### Finding the right strain along [0001] under uniaxial stress for a target uniaxial stress of GaInO3 (R32)

We want to find the strain along [0001] under uniaxial stress at which GaInO3 (R32) has a uniaxial stress of -1.41 GPa, to within 0.30 GPa. The calculations use MACE-MPA-0+D3(BJ) in MACE 0.3.16. Calculations can be done at -1.5, -0.75, +0.75 and +1.5 % and at no other settings.

Starting at +0.75 %, we obtain 1.49 GPa. So far the result is too high. We know that more stretching needs more tensile stress. That points us to -0.75 %, and this run gives -1.45 GPa. That is within the tolerance, so the search ends here after two runs.